## Pressure needed for a given product of resistivity and mean free path in Pt2Si (I4/mmm)

The question here is at which pressure the product of resistivity and mean free path of Pt2Si (I4/mmm) reaches 10.721 ×10⁻¹⁶ Ω m², within 0.010 ×10⁻¹⁶ Ω m². It is answered with PBEsol calculations in the unnamed code. Calculations for this entry are available only at 0, 2, 4, 6 and 8 GPa.

The search begins at 0 GPa, where the result is 10.919 ×10⁻¹⁶ Ω m². Too high at the extreme setting, so the next run moves inward. At 4 GPa the result is 10.750 ×10⁻¹⁶ Ω m².

Since the target has not yet been reached, the search continues in the same direction to 6 GPa, where the result is 10.720 ×10⁻¹⁶ Ω m². With this the result falls inside the tolerance, so no further runs are needed.

Below, the same runs are set out one per row, following the order in which they were made.

| pressure (GPa) | resistivity × mean free path (×10⁻¹⁶ Ω m²) |
|---|---|
| 0 | 10.919 |
| 4 | 10.750 |
| 6 | 10.720 |